The aim was to find the biaxial strain in its plane at which the minimum optical phonon frequency of PtS2 (single layer) reached 273 cm⁻¹, within 1 cm⁻¹. This was done with rSCAN calculations in GPAW 26.7.0. Runs were possible at 0, +1.2, +2.4 and +4.8 % and at no intermediate or further settings.

A first run was made at +1.2 % and gave 295 cm⁻¹.

The value lay above the target, but one run did not indicate the direction of change. A second run at +2.4 % gave 291 cm⁻¹.

Since the last step had not gone far enough, the search continued in the same direction to +4.8 %, which gave 273 cm⁻¹.

The result lay within the tolerance of the target, so the search for 273 cm⁻¹ was complete after three runs.